We seek the biaxial strain in the (11-20) plane at which TaNbC (P-3m1) has a strain normal to the plane of 1.092 %, to within 0.100 %, and determine it with PBE calculations in VASP. For this question the available settings are -1.5, -0.75, +0.75 and +1.5 %, and the answer must be drawn from among them.

The search starts at +0.75 %, where the calculation gives -0.482 %. The value so far is too low. Since a crystal that is stretched in a plane usually gets thinner across it, the next setting lies on the side that corrects this, and it is -0.75 %. It gives 0.569 %. A straight line through the last two runs reaches the target at about -1.50 %. The nearest setting available is -1.5 %, which gives 1.036 %. The target of 1.092 % is thus met within the tolerance, and the search ends.